Tuning the density of Al4Bi2O9 (Pbam) by biaxial strain in the (001) plane

At which biaxial strain in the (001) plane does the density of Al4Bi2O9 (Pbam) come to 5.799 g/cm³, to within 0.020 g/cm³? This question is addressed through PBE calculations carried out in CP2K. It should be noted that results can be obtained only at -2, -1, 0, +1 and +2 %.

The initial run was made at 0 % and produced 5.971 g/cm³. The value obtained so far is too high. Since stretching a crystal usually lowers its density, the next run was made at +1 %, which gives 5.880 g/cm³. On a straight-line estimate through the last two results, the target lies at about +1.9 %. The next run was therefore made at +2 %, the nearest possible setting, and gave 5.788 g/cm³. This lies within the tolerance of the target, and the search is concluded after three runs.